Which pressure gives Sr2ZnN2 (I4/mmm) a c-axis lattice thermal conductivity at 300 K of 12.8 W/(m K), within 0.5 W/(m K)? To find out, we calculate the c-axis lattice thermal conductivity at 300 K with PBEsol in VASP at several settings. The choice is restricted to 0, 5, 10 and 20 GPa, since these are the only settings at which a run can be made.

We begin at 0 GPa and obtain 7.6 W/(m K). An extreme setting was used first, and it produced a value below what we want. The search can only go one way from there. The next run, with 5 GPa, gives 12.5 W/(m K). This is within the tolerance, and the search ends here after two runs.